Which of 10 crystals of space group Cc that contain sulfur has a band gap of 2.50 eV, within 0.08 eV? The band gap is calculated for one candidate at a time with PBEsol in GPAW 26.7.0.

The table below lists the formation energy for each candidate. These values come from earlier calculations.

```
candidate	formation energy (eV/atom)
InAuS3	-0.2645
Cd4SiS6	-0.6590
Hg4SiS6	-0.3504
AlGaTeSeS	-0.6386
Zn4SiS6	-0.7200
GaCdCuS3	-0.5985
LiSbSeS	-0.6903
Al2TeSeS	-0.7689
Al2S3	-1.0588
ZnSiS3	-0.6718
```

The choice is guided by earlier results for crystals of space group Cc that contain sulfur. In these, the crystals with a higher formation energy mostly have a smaller band gap.

1. Starting with Cd4SiS6, we obtain 1.43 eV.
2. Too low. Following the rule of thumb, we pick Al2TeSeS, with a lower formation energy of −0.7689 eV/atom. The result is 2.45 eV.

This result is within the tolerance, so this is the crystal being sought.